For GaS (single layer), the biaxial strain in its plane giving a film height of 4.48 Å within 0.01 Å is sought by calculation (PET-MAD-S 1.6, UPET). The calculations can be done at 0, +1.5, +3 and +4.5 % and at no other settings.

Run 1, at 0 %, gives 4.61 Å.

The starting setting was the end of the available range, and its value was too high. The search can move in one direction only. Next: +1.5 %, giving 4.57 Å.

From a linear estimate through the last two points, the target lies at about +4.9 %. The nearest setting available is +4.5 %, which gives 4.49 Å.

That meets the target 4.48 Å within tolerance. Search stopped after three runs.

Runs, in chronological order:

```
strain (%)  height (Å)
0                 4.61
1.5               4.57
4.5               4.49
```